# Finding the share of Au replaced by Ag that gives CuAu5Sn6 (R-3) a target bulk modulus

The task was to determine at which share of Au replaced by Ag CuAu5Sn6 (R-3) has a bulk modulus of 70.0 GPa to within 0.7 GPa. I answered it with PET-OMAD-S runs in UPET 0.3.1. The available settings are limited to 0, 20, 60, 80 and 100 %, and I have no runs at any other value.

At 60 %, the first result was 73.8 GPa. The value is above the target. To find the direction, I tried 20 %, which gave 82.3 GPa. The linear estimate from the two latest runs is 78 %. Taking the nearest setting, 80 %, I obtained 73.3 GPa. The direction was right, the step too small. At 100 % I obtained 69.7 GPa. The result lies within the tolerance of the target, so no further runs are needed. By interpolation between the runs, the value would equal 70.0 GPa at about 98.3 %.

For reference, I collect every run from this section below, in the order they were carried out.

| share replaced (%) | bulk modulus (GPa) |
|---|---|
| 60 | 73.8 |
| 20 | 82.3 |
| 80 | 73.3 |
| 100 | 69.7 |